## Finding the biaxial strain in the (0001) plane that gives Ba2SO (R-3m) a target mean nearest-neighbour distance

This workflow searches for the biaxial strain in the (0001) plane that brings the mean nearest-neighbour distance of Ba2SO (R-3m) to 2.9563 Å (tolerance 0.0020 Å). Each run is a PBE+D3(BJ) calculation in CP2K. No intermediate settings are available, as runs are limited to -1, 0, +1 and +2 %.

At 0 %, the initial run yields 2.9421 Å.

Because stretching a crystal usually moves its atoms apart and the current value is too low, the workflow selects +2 % as the next setting. It returns 2.9691 Å.

A straight line through the last two runs reaches the target at about +1.1 %. The nearest available setting is +1 %, which gives 2.9555 Å.

As this falls within the tolerance, the search is complete after three runs.